TaNbCN (Cm): adjusting pressure to obtain a required density

The density of TaNbCN (Cm) is to be brought to 11.12 g/cm³, within 0.01 g/cm³, by adjusting the pressure. All runs use PBE in SIESTA 5.4.2. The admissible settings are limited to 0, 1.5, 3, 4.5 and 6 GPa.

At 0 GPa, the initial calculation yields 11.07 g/cm³. At this stage the result is too low. It is known that pressure raises the density. The search therefore moves to 3 GPa, where the value is 11.18 g/cm³.

A straight line through the last two runs reaches the target at about 1.4 GPa. The nearest available setting, 1.5 GPa, gives 11.12 g/cm³. The target is thereby reached within the tolerance, which ends the search after a total of three runs.